Target volume per atom of Pt2Si (I4/mmm): determination of the pressure

The pressure is sought at which Pt2Si (I4/mmm) has a volume per atom of 15.306 Å³ within 0.030 Å³. Each run is an r2SCAN calculation in VASP. Calculations are available only at 0, 2.5, 5 and 10 GPa.

At 0 GPa, the first result is 15.482 Å³. With the value too high and given that pressure lowers the volume per atom, the next run uses 5 GPa. It gives 15.160 Å³. The last two runs, joined by a straight line, reach the target at about 2.7 GPa. The run at 2.5 GPa, the nearest setting, yields 15.316 Å³. This meets the target within the tolerance, and no further runs are needed.